### Searching among crystals that contain niobium for a given formation energy

To find which of 11 crystals that contain niobium has a formation energy of -0.7350 eV/atom within 0.0900 eV/atom, candidates are calculated one at a time with PBEsol in the unnamed plane-wave code.

The table below lists the mean nearest-neighbour distance of every candidate, taken from earlier calculations.

```
candidate         structure  mean nearest-neighbour distance (Å)
TiTaNb2O8                Cm                                1.912
NbSbS4                  I-4                                2.332
HfNbV2N4             P4/mmm                                2.112
NbCrW2N4               P3m1                                2.120
Nb2VN3                P-6m2                                2.148
Ta4NbMo3C6               Pm                                2.143
Nb2Cu3O8                P-1                                1.900
Ba2Sr2HfTi2NbO12      P-4m2                                2.137
TaNb7C2N2                Pm                                2.158
NbPd3                I4/mmm                                2.742
NbSn2                  Fddd                                2.870
```

For crystals that contain niobium, earlier results suggest that the formation energy is mostly higher where the mean nearest-neighbour distance is larger. The choice of candidates follows this trend.

For the first candidate, NbPd3, the result is -0.4677 eV/atom.

Since the value is too high, the search turns to a smaller mean nearest-neighbour distance, choosing NbSbS4 (2.332 Å). It gives -0.3897 eV/atom.

This step, to NbSbS4, went against the rule of thumb and away from the target. The mean nearest-neighbour distance is therefore not everything, and the search continues. To bring the value down, a crystal with a smaller mean nearest-neighbour distance is chosen: Nb2VN3, at 2.148 Å. It gives -1.2867 eV/atom.

A linear estimate places the target at a mean nearest-neighbour distance of about 2.261 Å. The nearest candidate still available is TaNb7C2N2, with 2.158 Å, and its result is -0.7661 eV/atom.

That matches the target of -0.7350 eV/atom, and the search stops with this crystal.